### Finding the pressure that gives LaAl2 (cubic Laves) a chosen maximum zone-centre phonon frequency without LO shift

The question is which pressure gives LaAl2 (cubic Laves) a maximum zone-centre phonon frequency without LO shift of 350.1 cm⁻¹, with a tolerance of 2.0 cm⁻¹. Runs with PBEsol in VASP 6.6.1 settle it. We can run the calculation only at 0, 1.5, 3, 4.5 and 6 GPa.

At 0 GPa, the starting point, the calculation yields 327.7 cm⁻¹. The search begins at one end of the available settings. The result lies below the target, which points the search inward. The run with 3 GPa follows and gives 350.6 cm⁻¹.

The result is close enough to the target of 350.1 cm⁻¹, so no further run is needed. An interpolation between the runs puts the exact value of 350.1 cm⁻¹ near 2.93 GPa.